Runs with PBE in VASP are used to find the share of Fe replaced by Ni at which GaFe3N (Pm-3m) reaches a lattice parameter a of 3.7973 Å. A deviation of up to 0.0006 Å is accepted. Calculations are available only at 33.3, 66.7, 83.3 and 100 %.

The first run is at 83.3 %. It gives 3.7902 Å. This value is too low. One run does not show which way to go. A second run is therefore made at 66.7 %. It gives 3.7919 Å. A straight line through the last two runs reaches the target at about 14 %. The nearest available setting is 33.3 %. It gives 3.7977 Å. This is within the tolerance. The search ends here.